Target minimum direct gap of Li8S3O (Pm-3m) and the corresponding biaxial strain in the (001) plane

A minimum direct gap of 4.70 eV, within 0.01 eV, was sought for Li8S3O (Pm-3m) by varying the biaxial strain in the (001) plane. All runs were performed with PBE0@PBE in GPAW. Before the present calculations, all structures had been relaxed using PBE. No settings other than 0, +0.75, +1.5 and +2.25 % can be used in the calculations.

A first run was made at 0 % and gave 4.74 eV.

With the first run placed at the end of the range and its value found to be too high, the settings on one side were excluded. The calculation at +0.75 % followed and gave 4.70 eV. This lies within the tolerance, and the search was ended after two runs.